# Finding the biaxial strain in the (001) plane that gives CeO2 (fluorite) the wanted mean nearest-neighbour distance

The question for CeO2 (fluorite) is at which biaxial strain in the (001) plane its mean nearest-neighbour distance reaches 2.3703 Å, within 0.0010 Å. I am answering it with r2SCAN calculations in VASP. I can only run calculations at the following settings: 0, +0.75, +1.5 and +2.25 %.

I started at +2.25 %, which gives 2.3793 Å. The value so far was too high. Since stretching a crystal usually moves its atoms apart, I moved to +0.75 %, on the side this points to, and obtained 2.3619 Å. Fitting a line to the last two runs puts the target at about +1.47 %, so I went to +1.5 % as the nearest setting. It gives 2.3705 Å. Since this is within the tolerance, no further runs were needed.